For Co3NiSi8 (Cmmm), we are looking for the pressure that gives a mean nearest-neighbour distance of 2.2875 Å within 0.0030 Å. Each run is a PBE calculation in VASP 6.6.1. We can carry out the calculations at 0, 4, 8 and 16 GPa, and at no other settings.

At 0 GPa, the starting point, the result is 2.3134 Å.

Our current value is too high, and pressure usually brings the atoms closer together. That tells us which side to search, so the next setting was 4 GPa, giving 2.2971 Å.

The linear estimate from the two most recent runs is about 6.4 GPa, so we went to the nearest available setting, 8 GPa. That gives 2.2823 Å.

We have run out of settings to try. 4 GPa and 8 GPa sit next to each other and their results straddle 2.2875 Å, but neither is close enough. The better of the two is 8 GPa, giving 2.2823 Å. A linear estimate places the target near 6.6 GPa.